# The volume per atom of Sc2Cu2SeS3 (C2) as a function of the strain along [100] under uniaxial stress

A search was made for the strain along [100] under uniaxial stress at which the volume per atom of Sc2Cu2SeS3 (C2) equals 20.95 Å³ to within 0.01 Å³, using PBEsol as implemented in VASP. Calculations are available only at -3, -2, -1 and 0 %, so the search is confined to these settings.

At 0 %, the initial run yields 21.03 Å³. It is known that stretching a crystal usually gives it more volume. As the result so far was too high, the search continued with −1 %, yielding 21.01 Å³. A further step in the same direction, to −2 %, yields 20.98 Å³. A linear estimate based on the two most recent runs places the target near −3.0 %, so the next calculation is made at −3 %, the closest available setting. It yields 20.94 Å³. This is close enough to the target of 20.95 Å³, and the search ended after four runs.